This search uses CHGNet 0.3.0 in the chgnet package to find out at which pressure the mean nearest-neighbour distance of VMnAsP (P3m1) comes to 2.335 Å, within 0.002 Å. The available settings are limited to 0, 1.5, 3, 4.5 and 6 GPa.

At 0 GPa, the first result is 2.355 Å. The value so far is too high. Since pressure usually brings the atoms closer together, the next run uses 1.5 GPa, which gives 2.338 Å. The last step went the right way but not far enough, so the next run goes further, to 4.5 GPa. It gives 2.330 Å. By a linear estimate from the last two points, the target sits at about 2.6 GPa. The run at 3 GPa, the closest available, gives 2.334 Å. That falls within tolerance, which finishes the search in four runs.